## Finding the share of N replaced by C that gives TaNb4N5 (Amm2) a chosen formation energy

The task: find the share of N replaced by C at which the formation energy of TaNb4N5 (Amm2) comes to -1.39 eV/atom, within 0.05 eV/atom. The runs use PET-MAD-S 1.6 in UPET 0.3.1. For this search, the available settings are 0, 40, 60, 80 and 100 %. Values in between cannot be calculated.

We start at 40 %. The result is -1.03 eV/atom. That is too high. One run does not show which way to go. So a second run follows at 80 %. It gives -0.58 eV/atom.

A straight line through the last two runs reaches the target near 8 %. The closest available setting is 0 %. It gives -1.37 eV/atom. The result matches -1.39 eV/atom within the tolerance. We stop here.